Question: at which share of Se replaced by S does the volume per atom of Sn3PbSe4 (Pm-3m) reach 26.21 Å³, within 0.10 Å³? Answered by calculations with r2SCAN+SOC in VASP. Given: calculations can be carried out at 0, 25, 50, 75 and 100 % and at no intermediate or further setting.

Starting at 75 %: 25.58 Å³.

The value is too low. One run does not give the direction, so a second run follows at 100 %: 24.86 Å³.

Estimate (straight line, last two runs): 53 %. Available setting closest to it: 50 %, with 26.28 Å³.

The result lies within the tolerance around the target 26.21 Å³. The search stops after three runs.